## Targeting a prescribed mean nearest-neighbour distance of Hf2Ti3CN4 (I4mm) via the biaxial strain in the (110) plane

For Hf2Ti3CN4 (I4mm), the biaxial strain in the (110) plane required for a mean nearest-neighbour distance of 2.0642 Å within 0.0040 Å is located by successive PBEsol runs in VASP. Calculations are available only at the following settings: -3, -2, -1 and 0 %.

At 0 %, the initial calculation yields 2.1110 Å. The result so far is too high. Given that stretching a crystal usually moves its atoms apart, −2 % is chosen next and yields 2.0758 Å. From a straight line through the last two runs, the target lies at about −2.7 %. The run at −3 %, the closest available setting, gives 2.0575 Å. The search terminates with no qualifying setting. Between the neighbouring settings −3 % and −2 % the result crosses the target of 2.0642 Å, but both values miss it by more than the tolerance. −3 % comes closest with 2.0575 Å, and linear interpolation locates the target at roughly −2.6 %.